## Finding a crystal with a target density among crystals of space group P-4m2 that contain oxygen

Among 9 crystals of space group P-4m2 that contain oxygen, we search for one with a density of 8.07 g/cm³, within 0.20 g/cm³, calculating each candidate in turn with PBEsol in VASP 6.6.1. The search can draw on the mean atomic mass, known for all candidates and listed below.

| candidate | mean atomic mass (u) |
|---|---|
| ZrSi3O8 | 25 |
| ZrTi2SnO8 | 36 |
| LuNbO4 | 55 |
| KLiH2O2 | 13 |
| Mg2ZnCdO4 | 36 |
| HfVO4 | 49 |
| ZrTeO | 78 |
| Rb4Al3GaO8 | 39 |
| ZrNbSn2O8 | 46 |

The search draws on a trend in earlier results for crystals of space group P-4m2 that contain oxygen. Those with a higher mean atomic mass mostly show a higher density. KLiH2O2 goes first, with a density of 1.96 g/cm³. Since the value lies below the target, we choose LuNbO4 for its higher mean atomic mass, 55 u. Its result is 8.30 g/cm³. On a straight line, the target sits at a mean atomic mass around 53 u. We pick HfVO4, whose mean atomic mass of 49 u comes closest, and obtain 8.16 g/cm³. The result meets the target of 8.07 g/cm³, so this crystal is the answer.